Which biaxial strain in the (001) plane gives Zr2HfTiO8 (Cmm2) a minimum direct gap of 2.70 eV, within 0.01 eV? This is found by calculation, with PBE in Quantum ESPRESSO. Relaxation of the structures was done first, with r2SCAN. Runs are possible only at -4.5, -3, -1.5 and 0 %.

The search begins at 0 %, which gives 2.65 eV. Since the first run sat at the edge of the available settings and its value was too low, the remaining settings all lie on one side. Of these, -1.5 % is tried next and gives 2.70 eV. The result is within the tolerance. The search is complete after two runs.